For Ge (diamond), we search for the share of Ge replaced by Si at which the maximum zone-centre vibration frequency equals 498 cm⁻¹ within 3 cm⁻¹. All runs use PBE in GPAW. The set of possible settings consists of 37.5, 62.5, 87.5 and 100 % and nothing in between.

At 87.5 %, the first calculation yields 491 cm⁻¹. The result lies below the target. To find the direction, we run at 100 %, which yields 504 cm⁻¹. The search ends without a match. Settings 87.5 % and 100 % lie next to each other and enclose the target 498 cm⁻¹, yet both miss the tolerance. We report 100 % as the closest, at 504 cm⁻¹, and estimate by linear interpolation that the target corresponds to about 94 %.